Sheets that contain selenium: which one has the wanted electron affinity

Among 8 sheets that contain selenium, one with an electron affinity of 5.2 eV is sought, within 0.1 eV. The candidates are calculated one by one with PBE in GPAW. Before these calculations, all structures had been relaxed with rev-vdW-DF2.

Previously calculated values of the band gap are shown below. Each row is one candidate.

| candidate | form | band gap (eV) |
|---|---|---|
| ZrSn2Se6 | single layer | 0.204 |
| SnSe | single layer | 0.937 |
| ZrSe2 | 2 layers | 0.242 |
| WSe2 | single layer | 1.642 |
| GaSe | 2 layers | 1.480 |
| Sb4Te3Se3 | single layer | 0.652 |
| MoSe2 | 3 layers | 1.021 |
| Ge2SeS | 4 layers | 1.111 |

Earlier results for sheets that contain selenium show a trend. Those with a larger band gap mostly have a smaller electron affinity. This trend guides the choice of candidates. The first candidate is SnSe. Its electron affinity comes out as 3.3 eV. The value falls short of the target. The search moves to a smaller band gap. ZrSn2Se6 has 0.204 eV and gives 5.5 eV. A straight line through the last two results puts the target at a band gap of about 0.304 eV. Of the crystals left, ZrSe2 comes nearest, with 0.242 eV. It gives 5.2 eV. This matches the target of 5.2 eV within the tolerance. The search ends with this crystal.